### Finding the biaxial strain in the (0001) plane that gives AlGaSbAs (R3m) a chosen maximum zone-centre phonon frequency without LO shift

For AlGaSbAs (R3m), we look for the biaxial strain in the (0001) plane at which the maximum zone-centre phonon frequency without LO shift equals 366 cm⁻¹ within 1 cm⁻¹. Each run uses PBE+D3(BJ) in CP2K 2026.2. We can run the calculation only at -2, -1, 0 and +1 %.

We begin at 0 % and obtain 360 cm⁻¹. The result lies below the target. Since a single run does not show the direction, we try +1 % next and obtain 358 cm⁻¹. The last run lies further from the target than the one before, so we cross to -1 %. It returns 363 cm⁻¹. A straight line through the two latest runs meets the target near -2.2 %. The closest setting on offer is -2 %. It returns 366 cm⁻¹. The result is close enough to the target of 366 cm⁻¹, so no further run is needed.

All runs from the preceding discussion appear in the table below in the order of their execution.

| strain (%) | max. phonon at Γ, no LO shift (cm⁻¹) |
|---|---|
| 0 | 360 |
| 1 | 358 |
| -1 | 363 |
| -2 | 366 |